I go through 12 crystals that contain aluminium one by one, calculating the effective hole mass with PBE+D3(BJ) in CP2K 2026.2, until one is within 0.06 mₑ of 0.40 mₑ. The structures were relaxed beforehand with PBE, not with the method used here.

Earlier calculations give the following band gap for the candidates:

| candidate | structure | band gap (eV) |
|---|---|---|
| Al5InP6 | Cm | 1.85 |
| Al2GaInSb4 | P-4m2 | 0.31 |
| Al3Ga2As3P2 | Cm | 1.46 |
| Al5Sb2P3 | R3m | 0.46 |
| Al8GaInP10 | Cm | 1.56 |
| Al3GaInAs3P2 | Cm | 1.31 |
| AlIn4P5 | I-4 | 0.89 |
| LiAlSiGeO6 | C2 | 4.00 |
| Ba3AlAs3 | Cmce | 0.68 |
| Al3In2As3P2 | R3m | 0.72 |
| Al2AsP | R3m | 1.46 |
| Lu4Al3GaO12 | R3 | 3.63 |

Earlier results for crystals that contain aluminium show that those with a larger band gap mostly have a larger effective hole mass. I use this to choose the next candidate.

I begin with Al2GaInSb4 and get 0.06 mₑ. Since the value is too low, I pick AlIn4P5, whose band gap is larger at 0.89 eV. Result: 0.17 mₑ. Taking the last two results as a straight line, the target lies at a band gap near 2.10 eV, so I calculate Al5InP6 (1.85 eV) next: 0.41 mₑ. This is the crystal I was looking for, and the search ends after three runs.